**Finding the biaxial strain in the (001) plane that gives AlGa7As5P3 (Pm) a set in-plane stress**

At which biaxial strain in the (001) plane does AlGa7As5P3 (Pm) reach an in-plane stress of -2.45 GPa, within 0.30 GPa? PET-OMAD-S calculations in UPET 0.3.1 answer this. Runs can be made at -2, -1, +1 and +2 % only.

First, at -1 %, the result is -1.63 GPa. More stretching needs more tensile stress. With the value too high, the search moves to -2 %, which gives -3.36 GPa. Result: no setting found. -2.45 GPa falls between the values for -2 % and -1 %. Closest: -1 % (-1.63 GPa). Straight-line estimate: about -1.5 %.